One at a time, candidates from 13 crystals of four elements are calculated with LDA in CP2K, until one shows an effective electron mass of 0.17 mₑ within 0.04 mₑ. The crystal structures had been relaxed with r2SCAN before these calculations. Earlier calculations provide the band gap for all candidates, shown in the table.

```
candidate            band gap (eV)
ScIn2BN4 (C2/m)              0.403
Al4GaInAs6 (C222)            1.070
Y2InCu3O6 (C2/m)             1.795
KLaSn2O6 (P4/mmm)            1.093
MgCu2SiSe4 (Pmn2_1)          0.688
Bi2IBrO2 (Pmn2_1)            1.762
Y6ScInN8 (C2/m)              0.413
LaY2Sc3O9 (Cm)               3.174
Cs2AgBiCl6 (Fm-3m)           1.442
AlGa2BN4 (Pm)                2.549
ZrTiPb2O6 (R3m)              2.587
ScZn3InO6 (R3m)              1.031
YSc4InN6 (Cm)                0.468
```

In earlier results for crystals of four elements, band gap and effective electron mass have mostly risen together, a larger band gap going with a larger effective electron mass. This helps decide which candidate to try.

For the first candidate, Y2InCu3O6, the result is 0.72 mₑ. Since the value is too high, the search turns to a smaller band gap, choosing YSc4InN6 (0.468 eV). It gives 0.27 mₑ. Too high, so ScIn2BN4 is tried next, with a smaller band gap of 0.403 eV. Its result is 0.14 mₑ. This is the crystal the search was looking for, found after three runs.